One at a time, 14 films that contain zinc are calculated with CHGNet 0.3.0 in the chgnet package until one has a surface energy of 0.373 J/m², within 0.040 J/m². For each candidate, the mean nearest-neighbour distance is known from earlier calculations:

| candidate | crystal structure | film | mean nearest-neighbour distance (Å) |
|---|---|---|---|
| Sr2ZnWO6(010) | P2_1/c | 11.2 Å | 2.0223 |
| Zn3SeS2(010) | Imm2 | 5.8 Å | 2.3228 |
| Y2ZnNiO6(11-20) | R-3 | 5.4 Å | 1.9706 |
| Zn2SeS(11-20) | R3m | 3.9 Å | 2.3112 |
| Zn2BeTeSe2(11-20) | P3m1 | 8.0 Å | 2.3331 |
| V2ZnAl(110) | P4/mmm | 5.5 Å | 2.5508 |
| ZnWO4(001) | P2/c | 12.3 Å | 1.8984 |
| ZnS(11-20) | wurtzite | 7.7 Å | 2.3016 |
| Zn2CdTe3(11-20) | P3m1 | 6.7 Å | 2.6478 |
| MgZn3O4(010) | Amm2 | 11.9 Å | 1.9348 |
| Zn2CdS3(100) | I-4m2 | 5.9 Å | 2.3479 |
| Mg3ZnCd2Te6(010) | Cm | 20.4 Å | 2.7477 |
| ZnSe(10-10) | wurtzite | 7.0 Å | 2.4090 |
| ZnCdO2(11-20) | R3m | 5.1 Å | 1.9819 |

In earlier results for films that contain zinc, mean nearest-neighbour distance and surface energy mostly move in opposite directions, a larger mean nearest-neighbour distance coming with lower values of surface energy. The next candidate is chosen accordingly.

First comes ZnSe(10-10), which gives 0.265 J/m². That is too low, so a crystal with a smaller mean nearest-neighbour distance comes next: Zn2CdS3(100), with 2.3479 Å. It gives 0.314 J/m². Through the last two results, a straight line meets the target near a mean nearest-neighbour distance of 2.2743 Å. ZnS(11-20), with 2.3016 Å, is closest of those left and gives 0.386 J/m². Being close enough to 0.373 J/m², this crystal ends the search.